### Which biaxial strain in the (001) plane gives HgSe (zinc blende) the wanted mean nearest-neighbour distance

For HgSe (zinc blende), the biaxial strain in the (001) plane is varied until the mean nearest-neighbour distance comes within 0.0005 Å of 2.6804 Å. All runs use r2SCAN in the unnamed plane-wave code. No setting other than -0.75, 0, +0.75 and +1.5 % is open for a run.

The first calculation is done at 0 %. It gives 2.6776 Å.

A value that is too low calls for a change of setting. It is known that stretching a crystal usually moves its atoms apart. This points to +0.75 %. With +0.75 %, the value is 2.6805 Å.

This lies close enough to the target of 2.6804 Å. The search stops after two runs.